## A screen of films with (100) faces for a target electron affinity

This entry searches 14 films with (100) faces for an electron affinity of 2.1 eV. A deviation of 0.1 eV is accepted. Each candidate is calculated in turn with PBEsol in the unnamed code.

Each candidate has a band gap from earlier calculations. These values are collected in the table.

```
candidate        crystal structure                     film  band gap (eV)
ZnHgSe2(100)                Pna2_1                   10.7 Å            0.9
HfO2(100)                        –    7 Å, O at the surface            3.7
BaAgSeF(100)                P4/nmm                    8.6 Å            1.3
Zn2GeSnAs4(100)                I-4                    8.6 Å            0.2
SiGeO4(100)                   P2_1                    4.3 Å            4.3
Zn3CdO4(100)                     –  11 Å, Cd at the surface            0.7
AlIn2SbP2(100)                Imm2                    6.3 Å            0.2
Ga2In3As5(100)                Imm2                    8.4 Å            1.0
ZrHfO4(100)                   Pmmn                    8.9 Å            3.1
Y10S2O13(100)                    –   11 Å, S at the surface            2.2
AlGa2In3P6(100)                 C2                   12.0 Å            1.2
KAg2AsO4(100)                I-42m                    5.9 Å            0.9
ZnO(100)                  P4_2/mnm                   11.0 Å            1.0
AlIn2Cu3O6(100)               C2/m                   10.1 Å            0.4
```

This search draws on earlier results for films with (100) faces. In those, the electron affinity was mostly smaller when the band gap was larger. The next candidate is chosen accordingly.

Candidate one is Ga2In3As5(100). The calculated value is 4.0 eV. This is above the target. The next candidate should have a larger band gap. The choice is HfO2(100) (3.7 eV), which gives 2.1 eV. This crystal is the one that was looked for.